For ZrHf3O8 (I-42m), the biaxial strain in the (001) plane was sought at which the band gap equals 4.849 eV, within 0.030 eV. The answer was obtained from r2SCAN calculations in the unnamed code. Calculations are restricted to the settings -2, -1, 0, +1 and +2 %, and no others can be run.

At -2 %, the first run gave 5.144 eV. Since the first run already used an extreme setting and its value came out too high, the search could only continue in one direction. The next run was made at 0 %, which gave 5.035 eV. This moved toward the target but not far enough, and the next run was made further on, at +1 %. It gave 4.836 eV. The tolerance is met by this value, so the search was concluded.